We search 14 films that contain sulfur for one with an ionisation energy of 6.06 eV (to within 0.09 eV), calculating candidates one by one with PBE+D3(BJ) in GPAW 26.7.0. Before the calculations, the structures were relaxed using PBE.

From earlier calculations, the candidates have the following values of band gap.

```
candidate	crystal structure	film	band gap (eV)
NaBiS2(100)	Fdd2	10.2 Å	1.02
SiS2(110)	I-42d	8.0 Å	2.36
ZnS(11-20)	wurtzite	5.8 Å	2.76
In2SeS(100)	Pmn2_1	8.2 Å	1.31
Mg2TeS(10-10)	–	7 Å, S at the surface	1.49
Cd3TeSeS(11-20)	P3m1	4.4 Å	2.18
Si2SO3(0001)	–	7 Å, S at the surface	2.94
In4CdAs4S(11-20)	R3m	6.5 Å	0.73
Zn2SeS(11-20)	P3m1	7.9 Å	2.32
ZnBeTeS(11-20)	R3m	3.9 Å	3.27
BaS(110)	rock salt	11.4 Å	1.61
Zn4TeS3(10-10)	–	13 Å, Te at the surface	0.76
CdS(110)	zinc blende	12.6 Å	1.46
Mg2SeS(11-20)	P3m1	10.3 Å	2.87
```

Since earlier results for films that contain sulfur mostly pair a larger band gap with a higher ionisation energy, we choose candidates accordingly.

1. Starting with In4CdAs4S(11-20), we obtain an ionisation energy of 5.03 eV.
2. Since the value falls short, we try Mg2TeS(10-10), whose band gap is larger at 1.49 eV. It gives 5.65 eV.
3. A straight line through the last two results puts the target at a band gap of about 1.99 eV. The closest remaining candidate is Cd3TeSeS(11-20) (2.18 eV), which gives 5.68 eV.
4. The result is below the target. Next is SiS2(110), with a larger band gap of 2.36 eV, giving 6.76 eV.
5. A linear estimate from the last two points suggests a band gap near 2.24 eV. Of those left, Zn2SeS(11-20), at 2.32 eV, comes closest and yields 6.03 eV.

The search ends here, since this crystal is the one that matches 6.06 eV.